A formation energy of −2.54 eV/atom, within 0.10 eV/atom, is wanted from one of 11 crystals that contain tantalum. Calculations with MACE-MPA-0 in MACE test the candidates one after another.

Each candidate's mean nearest-neighbour distance, taken from earlier calculations:

| candidate | structure | mean nearest-neighbour distance (Å) |
|---|---|---|
| Li2ScTaRh4 | R-3m | 2.5942 |
| Ba2TaAsO6 | Fm-3m | 2.2177 |
| NaLiTa2S6 | R3 | 2.3942 |
| Ta3V3B8 | Cm | 2.0138 |
| ZrTaN | P31m | 2.2004 |
| TaSi | Cmmm | 2.5919 |
| Ti3TaSi3Ge | Pmm2 | 2.5841 |
| Ta3RhO8 | P2/m | 1.9729 |
| LuSc5Ta2O14 | C2 | 2.0333 |
| ScTaFe | Fmmm | 2.6221 |
| YTaS4 | P-4m2 | 2.6306 |

For crystals that contain tantalum, earlier results show that a larger mean nearest-neighbour distance mostly goes with a higher formation energy. This guides the choice.

We start with NaLiTa2S6, which gives −0.92 eV/atom.

Since the value is too high, the next candidate has a smaller mean nearest-neighbour distance. That is Ta3V3B8, with 2.0138 Å. Its result is −0.79 eV/atom.

Ta3V3B8 breaks the rule, since its result moved away from the target. The mean nearest-neighbour distance alone does not decide. We continue. We need to come down, so we choose Ta3RhO8, whose mean nearest-neighbour distance is smaller, at 1.9729 Å. This gives −2.46 eV/atom.

This crystal fits. No further candidate is needed.